### HgCl (I4/mmm): finding the biaxial strain in the (100) plane that gives a target mean nearest-neighbour distance

Using SevenNet-0+D3(BJ) in SevenNet, we searched for the biaxial strain in the (100) plane at which HgCl (I4/mmm) has a mean nearest-neighbour distance of 2.443 Å, within 0.001 Å. Only -2, -1, 0, +1 and +2 % are available as settings for the runs.

Starting at +2 %, we obtain 2.473 Å.

It is known that stretching a crystal usually moves its atoms apart. The result so far was too high, so the next setting was +1 %. This gave 2.466 Å.

A straight line through the last two runs points to about -2.3 %. The run at -2 %, the nearest setting, gives 2.443 Å.

The target was 2.443 Å, and this result is within the tolerance. The search ended after three runs.